**Finding the pressure that gives ZrC (rock salt) a wanted Young's modulus**

We want the Young's modulus of ZrC (rock salt) to come to 446 GPa, within 3 GPa, by changing the pressure. Calculations with PBEsol in VASP show when it does. Keep in mind that runs can be done at 0, 4, 8, 12 and 16 GPa and nowhere in between.

The search begins at 0 GPa, which gives 413 GPa.

The first result, taken at an end of the range, was too low. That leaves settings on one side only, so we go on with 8 GPa, which yields 447 GPa.

This meets the target within the tolerance, and the search ends.